# Finding the biaxial strain in the (0001) plane that gives Mo4Te7Se (P3m1) a chosen density

The question is at which biaxial strain in the (0001) plane the density of Mo4Te7Se (P3m1) reaches 7.78 g/cm³, within 0.01 g/cm³. Calculations with LDA in SIESTA are used to answer it. The accessible settings are limited to 0, +0.5, +1 and +1.5 %.

The search begins at 0 %, which yields 7.89 g/cm³. Because stretching a crystal usually lowers its density, the search can respond to a value that is too high in a definite way. It continues with +0.5 %. That run gives 7.83 g/cm³. A linear estimate based on the two most recent runs gives about +0.92 %. The nearest setting available is +1 %, and the result there is 7.78 g/cm³. This lies within the tolerance of the target, and the search ends.